I have 11 phosphorus-doped crystals to choose from and want one with a substitution energy of 0.41 eV, within 0.07 eV. The substitution energy is calculated with PBE in CP2K 2026.2, candidate by candidate.

The table shows the distance to the site's neighbours of the candidates, taken from earlier calculations.

| candidate | crystal structure | defect | mean distance to neighbours (Å) |
|---|---|---|---|
| Si5Ge3 | P3m1 | P-doped, −3% biaxial strain in the (0001) plane, cell of 32 atoms | 2.3739 |
| SiGe | zinc blende | P-doped, cell of 32 atoms | 2.3655 |
| PbSbS2Br | C2/m | P-doped, cell of 30 atoms | 2.7832 |
| Al5GaAs6 | Pmm2 | P-doped, cell of 24 atoms | 2.4074 |
| Ge | P6_3/mmc | P-doped, cell of 36 atoms | 2.4688 |
| Si2Ge | P-3m1 | P-doped, +1% biaxial strain in the (0001) plane, cell of 24 atoms | 2.3949 |
| Si7Ge | R3 | P-doped, −1.5% biaxial strain in the (0001) plane, cell of 32 atoms | 2.3560 |
| Si2GeC | P6_3mc | P-doped, cell of 32 atoms | 2.3838 |
| Si3Ge | Pm | P-doped, cell of 24 atoms | 2.3764 |
| TaSe2 | – | P-doped, sheet, cell of 36 atoms | 2.4467 |
| HfTa2C3 | I4/mmm | P-doped, cell of 30 atoms | 2.4121 |

Earlier results for phosphorus-doped crystals show that those with a larger distance to the site's neighbours mostly have a higher substitution energy. I use this to guide my choice.

My first calculation is for P-doped Si7Ge, and it gives -0.13 eV. The value falls short of the target, so I move to P-doped TaSe2, whose distance to the site's neighbours of 2.4467 Å is larger. The calculation gives 1.33 eV. Fitting a straight line through the two latest results, I estimate a distance to the site's neighbours of about 2.3895 Å. No remaining crystal is closer than P-doped Si2Ge, with 2.3949 Å, which gives 0.42 eV. This candidate is the one I wanted, found after three runs.